Using VASP with PBE, a series of runs for AlGaBN3 (P3m1) was made to locate the pressure that gives a volume per atom of 9.358 Å³ to within 0.030 Å³. Runs are restricted to 0, 4, 8 and 12 GPa.

Starting at 0 GPa, the calculation yields 9.469 Å³. Because pressure lowers the volume per atom, a result that is too high points to 4 GPa as the next setting. That run gives 9.297 Å³. The settings 0 GPa and 4 GPa are neighbours among those available, and the target of 9.358 Å³ lies between their results. Neither result is within the tolerance, however. The closer of the two is 4 GPa, with 9.297 Å³, and a straight line between the two results reaches 9.358 Å³ at about 2.6 GPa.